Calculations with SevenNet-0 in SevenNet 0.13.0, made for one candidate at a time, are used to identify which of 9 crystals that contain gallium has a formation energy of −1.59 eV/atom, within 0.06 eV/atom. Known from earlier calculations, the volume per atom of the candidates is as follows.

| candidate | structure | volume per atom (Å³) |
|---|---|---|
| GaInTe3 | P6_3/mmc | 32.976 |
| GaN | zinc blende | 11.742 |
| MnGa | P4/mmm | 13.475 |
| Al4GaB3Sb8 | Cm | 24.801 |
| V6GaGe | Pm-3 | 13.635 |
| Zn3Ga2GeO8 | Cm | 11.154 |
| Lu3ScAl2Ga2O12 | R3 | 10.908 |
| AlGa3Cd4As4S4 | R3m | 24.722 |
| GaCuSn2O6 | R3 | 11.824 |

For crystals that contain gallium, earlier results indicate that the formation energy is mostly higher where the volume per atom is larger. This trend guides the choice.

For the first candidate, V6GaGe, the formation energy comes out as −0.27 eV/atom. This is too high, so a crystal with a smaller volume per atom comes next: Lu3ScAl2Ga2O12, whose volume per atom is 10.908 Å³. It gives −3.02 eV/atom. According to a linear estimate from the last two results, the target corresponds to a volume per atom of about 12.326 Å³. The nearest remaining candidate is GaCuSn2O6, at 11.824 Å³, which yields −1.41 eV/atom. The value is above the target. Moving to a smaller volume per atom, the search turns to Zn3Ga2GeO8 (11.154 Å³), which gives −1.61 eV/atom. This crystal is therefore the one sought, and the search ends.